I looked among 11 crystals that contain antimony for a volume per atom of 24.97 Å³, within 0.30 Å³. The volume per atom was calculated for one candidate after another, with PBE+D3(BJ) in the unnamed plane-wave code. The mean atomic mass of each candidate is already known and is listed below.

| candidate | structure | mean atomic mass (u) |
|---|---|---|
| CsV3Sb5 | P6/mmm | 99.39 |
| YSb | rock salt | 105.33 |
| Bi7Sb | R3m | 198.08 |
| Ge2Sb2Te5 | P-3m1 | 114.09 |
| InMoSbO6 | P2_12_12 | 47.61 |
| MgSb | rock salt | 73.03 |
| BaZnSbF | P4/nmm | 85.87 |
| GeSb2Te4 | I-4m2 | 118.08 |
| GaSb3 | Fm-3m | 108.75 |
| BaMgSbF | P4/nmm | 75.60 |
| Sb2Te3 | tetradymite | 125.26 |

For crystals that contain antimony, earlier results indicate that a higher mean atomic mass mostly goes with a larger volume per atom, and I chose the candidates with this in mind. The first candidate is YSb, and its volume per atom comes out as 28.74 Å³. Since the result is too high, the next candidate has a lower mean atomic mass. I chose BaMgSbF (75.60 u), which gives 25.41 Å³. A straight line through the last two results puts the target at a mean atomic mass of about 71.67 u. Of the remaining candidates, MgSb comes nearest, at 73.03 u. It gives 24.92 Å³. This crystal is the one I was looking for.